Which of 12 crystals that contain aluminium has a minimum direct gap of 0.8 eV, within 0.1 eV? The minimum direct gap is calculated with PW91 in GPAW 26.7.0, one candidate at a time. The geometries used here were relaxed with PBE first.

The table lists the mean atomic mass of each candidate, which is already known:

| candidate | mean atomic mass (u) |
|---|---|
| Al3Sb2As (P3m1) | 66.56 |
| AlGa2InO6 (Cm) | 37.72 |
| Li2AlGaO4 (C2/m) | 21.82 |
| AlN (wurtzite) | 20.49 |
| Al3Ga2As2P3 (Imm2) | 46.32 |
| AlCuSe2 (I-42d) | 62.12 |
| YAlGa2N4 (Cm) | 38.92 |
| YAlIn2N4 (P3m1) | 50.19 |
| YAl2Ga4InN8 (Cm) | 40.54 |
| AlSb (wurtzite) | 74.37 |
| Al6SbAs5 (P3m1) | 54.86 |
| Al6Ga2P7N (Cm) | 33.26 |

Earlier results for crystals that contain aluminium show that a higher mean atomic mass mostly goes with a smaller minimum direct gap. This guides the choice among these candidates. For the first candidate, YAl2Ga4InN8, the minimum direct gap is 1.9 eV. This is too high. The next candidate should have a higher mean atomic mass. Al6SbAs5, at 54.86 u, gives 0.6 eV. A linear estimate from the last two results points to a mean atomic mass of about 52.66 u. The closest candidate left is YAlIn2N4, with 50.19 u. Its result is 0.7 eV. Its result lies within the tolerance of the target value, 0.8 eV. This crystal is the one sought.